Target: a density of 8.866 g/cm³ for PbSe (Cmcm), give or take 0.040 g/cm³. The setting to find is the pressure. Calculations are done with rev-vdW-DF2 in VASP 6.6.1. The available settings are 0, 1, 2, 3 and 4 GPa. There are no runs at any other setting.

The first run is at 0 GPa and gives 8.280 g/cm³. We know that pressure raises the density. With the current value too low, that points to 1 GPa, and the run there gives 8.502 g/cm³.

Draw a straight line through the last two points: it hits the target near 2.6 GPa. We take 3 GPa, the closest setting, and get 8.865 g/cm³. That meets the target of 8.866 g/cm³ within the tolerance, which ends the search.

Here are all the runs from above, in the order they were done.

| pressure (GPa) | density (g/cm³) |
|---|---|
| 0 | 8.280 |
| 1 | 8.502 |
| 3 | 8.865 |